We look for a maximum zone-centre phonon frequency without LO shift of 563.60 cm⁻¹, within 20.00 cm⁻¹, among 9 crystals that contain aluminium. One crystal is calculated at a time. The method is MACE-MPA-0, and the program is MACE 0.3.16. The mean atomic mass is already known for each candidate. It is listed below.

```
candidate             mean atomic mass (u)
Ba3LaTaAl3O12 (Amm2)                    50
Al3Ru4Mo (I4/mmm)                       73
AlGa2Sb3 (Imm2)                         89
ScAlBi2O6 (Imm2)                        59
Li2LaAl3 (P6/mmm)                       39
AlSb (P4/mmm)                           74
MnAl9HgMo (P-6m2)                       50
Ga3AlN4 (P3m1)                          37
Al4InAs2P3 (Imm2)                       47
```

For crystals that contain aluminium, earlier data link mean atomic mass and maximum zone-centre phonon frequency without LO shift in opposite directions. A higher mean atomic mass mostly comes with a lower maximum zone-centre phonon frequency without LO shift. The search follows this link.

First, Al4InAs2P3 is calculated. It gives 419.01 cm⁻¹. The value falls short of the target. The search moves to a lower mean atomic mass. Ga3AlN4 has 37 u and gives 744.30 cm⁻¹. The linear estimate for the mean atomic mass is about 43 u. Of the remaining crystals, Li2LaAl3 is closest, at 39 u. The value is 468.37 cm⁻¹. The search stops with no crystal found. To fit, a crystal would need a mean atomic mass of at least 37 u and at most 39 u. This follows from the results of three runs and from the rule used to pick candidates. No remaining candidate has such a mean atomic mass. The nearest value came from Li2LaAl3, which has 468.37 cm⁻¹.